Picking a crystal with a set minimum optical phonon frequency from crystals of space group Pm

Among 8 crystals of space group Pm, which one reaches a minimum optical phonon frequency of 42.96 cm⁻¹, within 3.00 cm⁻¹? Candidates are calculated one by one with PET-OMat-S in UPET 0.3.1.

From earlier calculations, the bulk modulus of each candidate is already known:

| candidate | bulk modulus (GPa) |
|---|---|
| TiAlGa2P4 | 72.67 |
| Co6Pd2Si7Ge | 171.65 |
| IrRu7Si6Ge2 | 207.63 |
| TiNi2PdSi4 | 137.17 |
| Al4TeSeS2 | 33.02 |
| Ca2Ga3Ag3 | 50.36 |
| BaZn4Pb7S12 | 29.26 |
| Co2Pt2SiGe | 184.42 |

For crystals of space group Pm, earlier results suggest that a higher bulk modulus usually comes with a higher minimum optical phonon frequency, so the choice follows that trend.

A first run on Co2Pt2SiGe yields 62.60 cm⁻¹. With the last result too high, TiNi2PdSi4 follows (bulk modulus 137.17 GPa, which is lower), and it gives 122.07 cm⁻¹. Against expectation, TiNi2PdSi4 lands further from the target, which shows that bulk modulus isn't the only factor. To bring the value down, BaZn4Pb7S12 is next, as its bulk modulus is lower (29.26 GPa). The result is 14.26 cm⁻¹. Based on a straight line through the previous two results, a bulk modulus of about 57.99 GPa should do it. That makes Ca2Ga3Ag3 (50.36 GPa) the best choice left, and it gives 42.61 cm⁻¹. It falls within the tolerance, so the crystal has been found.